La2Al2InSb (Imm2): adjusting biaxial strain in the (001) plane to reach a prescribed density

The aim is to find the biaxial strain in the (001) plane at which the density of La2Al2InSb (Imm2) reaches 5.876 g/cm³, within 0.010 g/cm³. This is determined by a series of r2SCAN calculations in the unnamed code. Within this study, a crystal can be evaluated at -3, -2, -1 and 0 % only.

The first run, at 0 %, gives 5.789 g/cm³.

The result up to this point is too low. Given that stretching a crystal usually lowers its density, the setting -1 % is examined next. It gives 5.871 g/cm³.

This is within the tolerance around the target, and no further runs are needed. The search required two runs in total.